# Controlling the in-plane stress of ZrS2 (R-3m) through the biaxial strain in the (0001) plane

The aim was to find the biaxial strain in the (0001) plane at which the in-plane stress of ZrS2 (R-3m) reached -1.1 GPa within 0.2 GPa. This was determined from rVV10 calculations in the unnamed plane-wave code. The grid of settings comprised -1, -0.5, +0.5 and +1 % only.

At -1 %, the initial calculation yielded -1.6 GPa. Because more stretching needs more tensile stress, and the result up to that point was too low, +0.5 % was chosen next. It gave 0.7 GPa. A straight line through the last two runs reached the target at about -0.67 %. The nearest available setting was -0.5 %, which gave -0.8 GPa. No available setting reproduced the target of -1.1 GPa within the tolerance. It lay between the results for the neighbouring settings -1 % and -0.5 %. The better of these was -0.5 %, with -0.8 GPa, and a straight line through both results crossed the target at approximately -0.69 %.